This search goes through 14 films that contain gallium to find an electron affinity of 3.7 eV, within 0.1 eV. One candidate is calculated at a time, using PBE in Quantum ESPRESSO.

Known values of the band gap, from earlier calculations, are listed for each candidate below.

```
candidate	crystal structure	film	band gap (eV)
Al2GaSb3(11-20)	P3m1	4.4 Å	1.291
Sc2GaN3(10-10)	P-3m1	5.5 Å	2.005
AlGa2In3As3P3(10-10)	P31m	12.3 Å	1.004
GaIn2SbP2(11-20)	P3m1	6.4 Å	0.543
Ga2In3P5(100)	I-4m2	6.1 Å	0.511
Al2Ga2BiSb2As(11-20)	–	9 Å, As at the surface	0.686
AlGaSbP(11-20)	–	8 Å, Sb at the surface	1.188
GaCuPCl(11-20)	R3m	7.7 Å	1.832
GaIn2N3(100)	I-4m2	5.2 Å	0.462
GaN(110)	zinc blende	4.8 Å	1.219
AlGa2As2N(010)	Imm2	7.7 Å	0.163
Al2GaIn2As5(11-20)	R3m	6.3 Å	0.467
Sc2Al3GaN6(100)	C2/m	13.6 Å	0.832
AlGaIn2Sb4(11-20)	R3m	9.1 Å	0.773
```

In films that contain gallium, as earlier results show, the electron affinity mostly falls as the band gap rises: a larger band gap goes with a smaller electron affinity. This guides the search.

The first calculation, for AlGa2In3As3P3(10-10), gives 3.9 eV. That is too high, so the next candidate has a larger band gap: AlGaSbP(11-20), with 1.188 eV. It gives 3.9 eV. The result is above the target. A crystal with a larger band gap is next, Al2GaSb3(11-20) at 1.291 eV, and it gives 3.7 eV. That settles it: this is the crystal that was looked for.